# Matching a required in-plane Young's modulus within single layers

Among 10 single layers, I looked for one with an in-plane Young's modulus of 112.84 N/m to within 3.00 N/m, running LDA in GPAW on one candidate after the other.

For each candidate, the mean nearest-neighbour distance from earlier calculations is as follows.

| candidate | mean nearest-neighbour distance (Å) |
|---|---|
| GeBi2Te3S | 2.885 |
| PbSb2Te2Se2 | 2.906 |
| TiS2 | 2.385 |
| MoSe2 | 2.498 |
| MoS2 | 2.375 |
| ReSeS | 2.413 |
| Bi2Te3 | 3.052 |
| GeSb2Te3S | 2.834 |
| ZrS2 | 2.528 |
| SnTe | 2.872 |

Among single layers, a larger mean nearest-neighbour distance has mostly gone with a lower in-plane Young's modulus in earlier results, so the next candidate is chosen accordingly. The first candidate is Bi2Te3, with an in-plane Young's modulus of 54.33 N/m. To bring the value up, the next candidate has a smaller mean nearest-neighbour distance: TiS2 (2.385 Å). The result is 86.35 N/m. That is too low, so the next pick has a smaller mean nearest-neighbour distance: MoS2, with 2.375 Å. It gives 138.44 N/m. No hit this time. The computed values point to a mean nearest-neighbour distance between 2.375 Å and 2.385 Å for the crystal we are after, and no remaining candidate sits in that range. MoS2 came closest with 138.44 N/m.